# Matching a required mean nearest-neighbour distance within a set of crystals that contain oxygen

The task is to find which of 11 crystals that contain oxygen has a mean nearest-neighbour distance of 2.5073 Å, within 0.0200 Å. The mean nearest-neighbour distance is calculated for one candidate at a time with PBE in CP2K.

The known mean atomic mass of the candidates is as follows.

\begin{tabular}{lrr}
\hline
candidate & structure & mean atomic mass (u) \\
\hline
CaZrAl2O6 & P4/mmm & 28.1 \\
KNO3 & R3m & 20.2 \\
BaHfFe2O6 & R3 & 52.4 \\
LaAlO3 & P-6m2 & 42.8 \\
Zn2As2O7 & C2/m & 35.7 \\
LaYO3 & P3m1 & 55.2 \\
Na2TaNbO6 & P4/mmm & 41.6 \\
ZrTiZn2O6 & R3 & 36.6 \\
K3AgSe2O8 & P-3m1 & 36.5 \\
BaSrCuTeO2 & P4mm & 74.7 \\
BaSr2Hf3O9 & P-3m1 & 66.1 \\
\hline
\end{tabular}

Earlier results for crystals that contain oxygen show that those with a higher mean atomic mass mostly have a larger mean nearest-neighbour distance. The search uses this to choose the next candidate.

First calculated is LaYO3. Its mean nearest-neighbour distance comes out as 2.3371 Å.

Since the value is below the target, a crystal with a higher mean atomic mass is chosen next. This is BaSr2Hf3O9, at 66.1 u, and it gives 2.2388 Å.

Against expectation, BaSr2Hf3O9 moves the result away from the target. Since mean atomic mass does not account for everything, the search proceeds. To raise the result, the search moves to a higher mean atomic mass, choosing BaSrCuTeO2 (74.7 u). Its result is 2.5114 Å.

With this value inside the tolerance, the crystal is the one sought, and the workflow finishes after three runs.